**Finding the biaxial strain in the (001) plane at which Y2C3N6 (C2/m) has a given density**

We want the density of Y2C3N6 (C2/m) to be 3.843 g/cm³, within 0.010 g/cm³. The question is which biaxial strain in the (001) plane gives this. Calculations with HISS in the unnamed code answer it. The allowed settings are -4.5, -3, -1.5 and 0 %. We cannot run a calculation at any other setting.

The first setting is 0 %. The value there is 3.567 g/cm³. The value so far is too low. We know that stretching a crystal usually lowers its density. So the next setting is -1.5 %, on the side this points to. It gives 3.657 g/cm³. A linear estimate from the last two runs gives about -4.6 %. The nearest available setting is -4.5 %. There we get 3.845 g/cm³. This meets the target of 3.843 g/cm³ within the tolerance. The search took three runs.